The question was which of these 13 crystals of space group Amm2 reaches a formation energy of −2.521 eV/atom, give or take 0.090 eV/atom. I worked through them one by one with PBEsol in the unnamed code. The table below lists the mean nearest-neighbour distance of each candidate, which I took from earlier calculations.

```
candidate    mean nearest-neighbour distance (Å)
CuAg3Au2Sn2                               2.8381
La2AuPt3Sn4                               2.7974
Ca2NbBiO6                                 1.9989
Sr2NbBiO6                                 2.0234
Ba3ZrTi2O9                                2.1362
Al3Fe2Ni3                                 2.4284
Tl2ICl                                    3.0837
FeNi3Si2                                  2.3171
K2TaVO6                                   1.9963
Ba2NbBiO6                                 2.1374
TiFeCoO5                                  1.8650
Th2Al5Pt                                  2.7794
Ti2Al5Ag                                  2.7425
```

Among crystals of space group Amm2, a larger mean nearest-neighbour distance has mostly gone with a higher formation energy in earlier results. I let that steer which candidate to try.

1. First up was CuAg3Au2Sn2, at −0.037 eV/atom.
2. The result exceeded the target, and a candidate with a smaller mean nearest-neighbour distance was chosen, K2TaVO6 at 1.9963 Å. This gave −2.518 eV/atom.

That makes this the crystal I was after, matching −2.521 eV/atom closely enough.